Using PBE in VASP, I calculate the minimum direct gap of 9 crystals of space group Amm2 one at a time until one reaches 0.760 eV within 0.100 eV. For each candidate, the volume per atom from earlier calculations is:

```
candidate  volume per atom (Å³)
Si14GeSn                  21.41
Be3HgO4                   10.12
K6SbPTe8                  39.83
LaLu2AlO6                 13.11
Zn3CdTe4                  31.16
Ca2TiPbO6                 14.49
NaLaZr2O6                 14.35
NbInGe2O6                 14.77
Sr2ZrHfO6                 14.40
```

In earlier results for crystals of space group Amm2, the minimum direct gap mostly went down when the volume per atom went up. This guides the search.

I start with LaLu2AlO6, which gives 3.638 eV. That is too high, so I take a crystal with a larger volume per atom next: Zn3CdTe4, whose volume per atom is 31.16 Å³. It gives 0.788 eV. That matches the target of 0.760 eV within the tolerance, and I stop after two runs.